**Crystals that contain aluminium selected by their Young's modulus**

We ask which of 13 crystals that contain aluminium has a Young's modulus of 209.3 GPa, within 9.0 GPa. The Young's modulus is calculated with MACE-MPA-0 in MACE, one candidate at a time.

For each candidate, the table below lists the formation energy obtained in earlier calculations.

| candidate | formation energy (eV/atom) |
|---|---|
| AlGa3In4N8 (P3m1) | −0.281 |
| Ba4TaNbAl2O12 (I4/mmm) | −3.017 |
| LuYAl2O6 (P4/mmm) | −3.322 |
| LaSc2AlO6 (R32) | −3.331 |
| AlGa (Aem2) | 0.074 |
| Al6As4PN (Pm) | −0.531 |
| Al2Ir (P-62m) | −0.778 |
| AlGa2InBi2As2 (Pm) | −0.123 |
| Al8Sb4As3P (R3m) | −0.299 |
| AlW2 (Fmmm) | 0.025 |
| Ti3Al2Ga (P2/m) | −0.439 |
| Al2GaN3 (Cmc2_1) | −1.151 |
| Sc2AlGa3N6 (P31m) | −1.037 |

Earlier results for crystals that contain aluminium show that those with a higher formation energy mostly have a lower Young's modulus. This trend guides the choice among the candidates.

The search starts with AlGa2InBi2As2, whose Young's modulus is found to be 48.8 GPa. This is too low, so a crystal with a lower formation energy is chosen next: Ba4TaNbAl2O12, with a formation energy of −3.017 eV/atom. It gives 232.4 GPa. This is too high, so a crystal with a higher formation energy is chosen next: Al2GaN3, with a formation energy of −1.151 eV/atom. It gives 266.4 GPa. The result for Al2GaN3 moved away from the target, against the rule of thumb, so the formation energy is evidently not all that matters. The search continues. Since the value is too high, we move to a crystal with a higher formation energy, namely Al8Sb4As3P at −0.299 eV/atom. Its result is 73.6 GPa. The last two results, joined by a straight line, point to a formation energy of about −0.899 eV/atom. We take Al2Ir, whose formation energy of −0.778 eV/atom is closest, and obtain 213.9 GPa. This crystal is therefore the one being looked for, and the search stops.